**Searching crystals of space group P-6m2 for a given density**

The question is which of 14 crystals of space group P-6m2 has a density of 4.947 g/cm³, within 0.100 g/cm³. I calculated the density one candidate at a time with PET-OMat-S+D3(BJ) in UPET.

I started from the mean atomic mass, which is known for all candidates:

| candidate | mean atomic mass (u) |
|---|---|
| CuScO2 | 35 |
| AlGa5N6 | 38 |
| MoSeS | 69 |
| AlGaIn2S6 | 52 |
| Ga6PN5 | 43 |
| Al6PN5 | 22 |
| Ca3Se2S | 52 |
| AlGa3B4P4N4 | 29 |
| GaTlS2 | 85 |
| CsZnSb | 107 |
| CsZnP | 76 |
| AlBPN | 21 |
| InTe | 121 |
| AlB2PN2 | 18 |

Among crystals of space group P-6m2, a higher mean atomic mass has mostly gone with a higher density in earlier results. I relied on that when picking candidates.

First I calculated InTe and got 5.717 g/cm³.

Since the value is too high, the next choice is CsZnSb, whose mean atomic mass is lower at 107 u. The result is 4.947 g/cm³.

So this crystal is the answer, after two runs.